For PtTe (R-3m), the Fermi velocity is to be brought to 8.211 ×10⁵ m/s, within 0.004 ×10⁵ m/s, by choice of strain along [1-100] under uniaxial stress. Each run is a calculation with PBE+D3(BJ) in VASP. Admissible settings: 0, +1, +2 and +3 %. No intermediate values can be computed.

The search begins at 0 %, where the value is 8.219 ×10⁵ m/s. The first run, made at the end of the available range, gave too high a value. This leaves the settings on one side only. Of these, +1 % is next, and it yields 8.210 ×10⁵ m/s. This meets the target 8.211 ×10⁵ m/s within the tolerance. The search ends, having taken two runs. An exact value of 8.211 ×10⁵ m/s corresponds, by interpolation, to about +0.89 %.